# Tuning the band gap of GaIn3Se4 (P3m1) by strain along [1-100] under uniaxial stress

The aim here is a band gap of 0.84 eV for GaIn3Se4 (P3m1), accurate to 0.01 eV, and the setting to vary is the strain along [1-100] under uniaxial stress. All runs use HSE06@PBE in GPAW. The geometry of each crystal comes from an earlier relaxation with PBE+D3(BJ). We should keep in mind that runs can only be made at the following settings: -0.75, 0, +0.75 and +1.5 %.

The first run, at 0 %, gives 0.96 eV. The result lies above the target, and one run alone does not tell us the direction. At +1.5 % we get 0.84 eV. This result is within the tolerance, so the search is finished.